## Search for a target volume per atom among crystals that contain tin

Among 8 crystals that contain tin, we seek one with a volume per atom of 30.51 Å³ within 0.70 Å³. The volume per atom is calculated for one candidate at a time with r2SCAN in VASP. The candidates and their known mean atomic mass are listed as follows.

| candidate | structure | mean atomic mass (u) |
|---|---|---|
| Cs2SnI4Cl2 | I4/mmm | 107.00 |
| SnPbSb2Cl2O4 | Amm2 | 70.43 |
| ZnSnN2 | Ima2 | 53.03 |
| ZrSiSn2O6 | Amm2 | 45.27 |
| ZnSnO2 | R-3m | 54.02 |
| ZrSnO4 | Pmm2 | 45.66 |
| In5Ag4Au2Sn | Cm | 126.52 |
| Si2Ge2SnC | Cm | 55.36 |

For crystals that contain tin, prior data suggest that the mean atomic mass and the volume per atom rise together: a higher mean atomic mass mostly coincides with a larger volume per atom. This relation is used to guide the search. The first candidate is ZrSnO4, with a calculated volume per atom of 12.55 Å³. This result is too low, so a crystal with a higher mean atomic mass is chosen next: Cs2SnI4Cl2, with a mean atomic mass of 107.00 u. It gives 42.12 Å³. The value lies above the target. The next candidate, SnPbSb2Cl2O4, has a lower mean atomic mass of 70.43 u and gives 18.67 Å³. After three runs, no crystal satisfying the criterion was identified. The closest result is 42.12 Å³ for Cs2SnI4Cl2. According to the guiding rule and the data collected, the sought crystal should exhibit a mean atomic mass between 70.43 u and 107.00 u, and none of the candidates not yet examined lies there.